The pressure at which SiC (zinc blende) reaches a target bulk modulus

At which pressure does the bulk modulus of SiC (zinc blende) come to 214 GPa, within 2 GPa? We determine this with PET-OMAD-S in UPET. Only the settings 0, 2, 4 and 8 GPa are open to calculation.

We start at 8 GPa and obtain 244 GPa. A first result above the target at the outermost setting leaves only one direction open. The search therefore turns to 2 GPa and finds 221 GPa. A straight line through the last two runs reaches the target at about 0.2 GPa. The nearest available setting is 0 GPa, and it gives 213 GPa. This lies within the tolerance of the target, so the search ends.

All runs discussed above appear below, listed in the order in which they ran.

| pressure (GPa) | bulk modulus (GPa) |
|---|---|
| 8 | 244 |
| 2 | 221 |
| 0 | 213 |